The pressure at which the mean nearest-neighbour distance of TiN (rock salt) reaches 2.116 Å, within 0.001 Å, was sought by calculations at the MEAM level with LAMMPS. Runs are available at 0, 1.5, 3 and 4.5 GPa only.

The starting point was 0 GPa, for which 2.119 Å was found. A value that is too high has been obtained up to this point. Since pressure usually brings the atoms closer together, the setting 3 GPa is selected next, and the result is 2.112 Å.

The last two results, joined by a straight line, place the target at about 1.3 GPa. At 1.5 GPa, the nearest setting available, 2.116 Å was obtained. The target of 2.116 Å is thus met within the tolerance, and the search is ended after three runs.